The pressure is sought at which the band gap of ScPb2SbO6 (P4/mmm) comes to 2.62 eV, within 0.01 eV. The band gap is calculated with r2SCAN in VASP 6.6.1. The crystal structures were relaxed beforehand with PBE. Given: calculations can be carried out at 0, 2, 4, 6 and 8 GPa and at no intermediate or further setting.

First result, at 8 GPa, is 2.71 eV. Since the first run already sat at an end of the range and came out too high, every remaining candidate lies on one side of it. Next: 6 GPa. Result: 2.70 eV. The last step went the right way but not far enough, so 4 GPa, further on, is next. It gives 2.68 eV. The last two runs, joined by a straight line, put the target near -2.0 GPa. Run at 0 GPa, the closest available: 2.62 eV. This is within the tolerance, and the search ends.